Here we search for the biaxial strain in the (11-20) plane that gives CaZn2P2 (P-3m1) a strain normal to the plane of -0.363 %, within 0.070 %. Each run is a calculation with PBEsol in VASP 6.6.1. For this question, the runs are limited to -1.5, -0.75, +0.75 and +1.5 %. Other settings cannot be computed here.

For a start, we try -0.75 %, which gives 0.371 %. The value so far is too high. Since a crystal that is stretched in a plane usually gets thinner across it, the next run uses +1.5 %, and it gives -0.697 %.

A straight line through the last two runs reaches the target at about +0.80 %. The nearest setting available is +0.75 %, and it gives -0.357 %. This falls within the tolerance, so the search is finished.